Finding a given ionisation energy within films with (001) faces that contain silicon

One at a time, 10 films with (001) faces that contain silicon are calculated with r2SCAN in VASP until one reaches an ionisation energy of 4.8 eV, within 0.1 eV. Earlier calculations give the mean nearest-neighbour distance of each candidate:

| candidate | crystal structure | film | mean nearest-neighbour distance (Å) |
|---|---|---|---|
| Al2Si2O7(001) | C2/c | 8.8 Å | 1.633 |
| IrSi(001) | P2_13 | 4.7 Å | 2.393 |
| AlSiP3(001) | Pnma | 9.1 Å | 2.237 |
| ZnSi2SnO6(001) | C2/c | 7.7 Å | 1.692 |
| MgSiO3(001) | C2/c | 9.8 Å | 1.679 |
| SiGeO4(001) | P2/c | 7.0 Å | 1.699 |
| La3SiI5(001) | P-1 | 9.1 Å | 3.003 |
| LiInSi2O6(001) | C2/c | 10.1 Å | 1.682 |
| SiN2(001) | Pa-3 | 6.7 Å | 1.598 |
| SiO2(001) | P4_12_12 | 8.9 Å | 1.583 |

The choice draws on earlier results for films with (001) faces that contain silicon: there, a larger mean nearest-neighbour distance usually comes with a lower ionisation energy.

First calculated is Al2Si2O7(001): 7.0 eV.

Too high, so the search moves to a larger mean nearest-neighbour distance and takes IrSi(001) (2.393 Å), which yields 4.8 eV.

That matches the target of 4.8 eV, so this is the crystal sought. The search ends after two runs.